## A crystal with a chosen band gap among crystals of space group I-42m

You wanted to know which of the 14 crystals of space group I-42m has a band gap of 1.710 eV, within 0.100 eV. Since the band gap has to be calculated for one candidate at a time, I ran them one after another with vdW-DF-cx in SIESTA. Earlier calculations give the mean nearest-neighbour distance for every candidate, and I have collected these in the following table.

```
candidate	mean nearest-neighbour distance (Å)
ZnCu2PbSe4	2.477
K3NbO8	1.847
Ca2GaCuTe4	2.729
K3TaO8	1.858
Cu2ZnSnSe4	2.458
Rb3TaO8	1.887
Zn2GaCuTe4	2.599
LiZr4CuSb6	2.884
LaAl2BiO6	2.028
ZrHf3O8	2.067
SrCaSn2O6	2.166
SrCaPb2O6	2.256
ZrZnCu2Se4	2.457
Cs3TaO8	1.919
```

In earlier results for crystals of space group I-42m, the ones with a larger mean nearest-neighbour distance mostly have a smaller band gap, so I picked candidates with that in mind.

My first choice was SrCaPb2O6, and its band gap turned out to be 0.000 eV.

Being too low, the result pointed to a crystal with a smaller mean nearest-neighbour distance. That was K3TaO8, at 1.858 Å, with a result of 2.987 eV.

From a straight line through the last two results I estimated a mean nearest-neighbour distance of about 2.028 Å, and LaAl2BiO6, at 2.028 Å, was the closest one still untried. Its result was 2.443 eV.

On a straight line through the previous two points the target falls at a mean nearest-neighbour distance of about 2.257 Å. Taking the nearest candidate left, SrCaSn2O6 (2.166 Å), gave 1.658 eV.

That matches 1.710 eV, so this crystal is the one the search was after.